# Determination of the strain along [010] under uniaxial stress at which CsAlTeSe (Fmmm) attains a target band gap

It was to be determined at which strain along [010] under uniaxial stress the band gap of CsAlTeSe (Fmmm) comes to 2.216 eV within 0.009 eV. Calculations were performed with CP2K at the optB88-vdW level. Calculations can be performed only at the following settings: -1.5, 0, +1.5 and +3 %.

A first calculation was made at 0 %, yielding 2.104 eV.

The first value lies below the target. To establish which way to proceed, a second run was carried out at -1.5 %. The result was 2.041 eV.

A straight line through the last two runs reaches the target at about +2.7 %. The nearest available setting, +3 %, was used next and gave 2.215 eV.

The target of 2.216 eV is thus met within the tolerance, and the search is ended after three runs.